Setting biaxial strain in the (0001) plane so that MoN (P6_3mc) has the wanted volume per atom

At which biaxial strain in the (0001) plane does the volume per atom of MoN (P6_3mc) reach 9.73 Å³, within 0.01 Å³? We answer this with PET-OMAD-S calculations in UPET. The settings available for the runs are -1.5, -1, -0.5 and 0 %, and no others.

The search opens with a run at 0 %, which gives 9.82 Å³. The value so far is too high. Since stretching a crystal usually gives it more volume, we move to -0.5 %, which gives 9.75 Å³.

The step helped but was too small. A run further along, at -1 %, gives 9.69 Å³. Neither -1 % nor -0.5 % gives a result within the tolerance, although the target of 9.73 Å³ lies between them and they are neighbours. The better of the two is -0.5 % with 9.75 Å³. A straight line through both results crosses the target near -0.67 %.

The table below lists all runs described above, in the order in which they were made.

```
strain (%),volume per atom (Å³)
0,9.82
-0.5,9.75
-1,9.69
```